## Search among crystals that contain lithium for a target density

The task is to pick out, from 10 crystals that contain lithium, a crystal whose density is 2.5 g/cm³ within 0.2 g/cm³. Candidates are run one after another with PBE in VASP. Before starting, the mean atomic mass of each crystal is available, as follows.

```
candidate	structure	mean atomic mass (u)
Li2F	rutile	10.96
LiTaS3	Cmmm	56.81
Li4TmGe	Pmmm	44.89
LiSm	P2_1/m	78.65
LiTa4O	F-43m	124.46
Li3Ge2	P-3m1	33.22
LiSe4	P1	64.56
CsLi3	Cu3Au type	38.43
Li3Ta2Sb3	Pm-3m	93.50
LiTaO3	R3c	47.18
```

Earlier results for crystals that contain lithium show that those with a higher mean atomic mass mostly have a higher density. Used this to choose the next candidate.

First candidate: LiTa4O, density 10.8 g/cm³.

That is above the target. Moved to a lower mean atomic mass with Li3Ge2, at 33.22 u. Result: 2.8 g/cm³.

The value is too high, so the next pick has a lower mean atomic mass. Li2F, with 10.96 u, gives 1.3 g/cm³.

Search finished after three runs with no match. On the present results and the search rule, the mean atomic mass wanted lies between 10.96 u and 33.22 u. The untried candidates all fall outside that range. Of those calculated, Li3Ge2 came closest, at 2.8 g/cm³.